A search among crystals that contain caesium for a chosen band gap

Which of 10 crystals that contain caesium has a band gap of 3.66 eV, within 0.09 eV? To find out, the band gap is calculated with WC in GPAW for one candidate at a time. The crystal structures used here had been relaxed beforehand with PBE.

The table below gives the mean atomic mass of each candidate, which is known beforehand.

```
candidate  structure  mean atomic mass (u)
CsKSnCl6       F-43m                    56
CsLiBr2       P4/mmm                    75
Cs3GaP2         C2/c                    88
CsRbH2          R-3m                    55
CsRbGeF6        P3m1                    45
CsCu3S2        P-3m1                    65
Cs3NbO8        I-42m                    52
CsLiNb2O6         R3                    42
CsLiTa2O6       Amm2                    60
CsInCl2         Cmcm                    80
```

We know from earlier results that, within crystals that contain caesium, a higher mean atomic mass usually comes with a smaller band gap, and we let this guide the choice.

We begin with CsCu3S2, whose band gap comes out at 1.70 eV. We are below the target, so a crystal with a lower mean atomic mass comes next. For CsRbGeF6, with 45 u, the value is 5.83 eV. The linear estimate from the last two results is a mean atomic mass of about 56 u. Among the remaining crystals, CsKSnCl6, with 56 u, is nearest, and its value is 2.50 eV. A straight line through the last two results puts the target at a mean atomic mass of about 52 u. Of the candidates left, Cs3NbO8 comes nearest, at 52 u, and it gives 2.80 eV. The search ends here without a match. Taken together, the results so far and the rule that guided the search place the wanted crystal at a mean atomic mass between 45 u and 52 u. However, none of the candidates still untried falls in that interval. The nearest result came from Cs3NbO8, with 2.80 eV.